Which of 11 crystals that contain lead has a band gap of 2.337 eV, to within 0.080 eV? To find out, the band gap is calculated for one candidate at a time with PBE in GPAW. For each candidate, the formation energy has already been calculated. Those values are as follows.

```
candidate,structure,formation energy (eV/atom)
Mn2GaAg4Pb,R-3m,0.206
Ge3PbO8,Immm,-1.324
Hf2SnPbO6,Amm2,-2.477
Hf2SiPbO8,I-4m2,-2.458
SiGe4Pb3,P3m1,0.219
TiPbN2,R-3m,-0.337
SiPbBi2,P3m1,0.311
Cs2CdPbBr6,P4/mmm,-1.371
Zr2SnPbO6,P4/mmm,-2.382
CsRbPb2Br6,P4/mmm,-1.366
BaSrSnPbO6,I-4,-1.924
```

Earlier results for crystals that contain lead show that those with a higher formation energy mostly have a smaller band gap, which helps to guide the choice.

For CsRbPb2Br6, the first crystal calculated, the band gap is 1.718 eV. Since the value is below the target, a crystal with a lower formation energy comes next. BaSrSnPbO6, whose formation energy is -1.924 eV/atom, yields 0.527 eV. BaSrSnPbO6 goes the wrong way, which shows that the formation energy alone does not decide the outcome. The search continues. To bring the value up, the next choice has a lower formation energy: Hf2SnPbO6, at -2.477 eV/atom, giving 2.329 eV. This crystal is the one the search set out to find.